Out of 8 crystals of space group P6/mmm, one with a density of 14.7 g/cm³ is wanted, within 0.2 g/cm³. The density of each candidate is calculated separately, with PBE in VASP. For each candidate, the mean atomic mass is already known and is given in the following table.

| candidate | mean atomic mass (u) |
|---|---|
| W2Ge | 146.77 |
| SbBr | 100.83 |
| ScB2P3 | 26.58 |
| Ti4C | 40.70 |
| AuSbAs4 | 103.07 |
| NaRh2 | 76.27 |
| Na2Sr2Te3 | 86.29 |
| Mo3H | 72.21 |

The selection is guided by a trend seen in earlier results for crystals of space group P6/mmm: a higher mean atomic mass mostly comes with a higher density. The search begins with SbBr. Its density is 5.6 g/cm³. Since the value is too low, the next choice is W2Ge, with a higher mean atomic mass of 146.77 u. The result is 14.6 g/cm³. That value is close enough to 14.7 g/cm³, so this crystal is the one sought, found after two runs.